### Setting the density of Fe4Co3 (R3) through the pressure

This workflow searches for the pressure that brings the density of Fe4Co3 (R3) to 8.51 g/cm³ (tolerance 0.04 g/cm³). Each run is a PBE calculation in VASP 6.6.1. No intermediate settings are available, as runs are limited to 0, 2.5, 5 and 10 GPa.

We start at 0 GPa, which gives 8.30 g/cm³. Because pressure raises the density and the current value is too low, the workflow selects 5 GPa as the next setting. It returns 8.51 g/cm³. As this falls within the tolerance, the search is complete after two runs.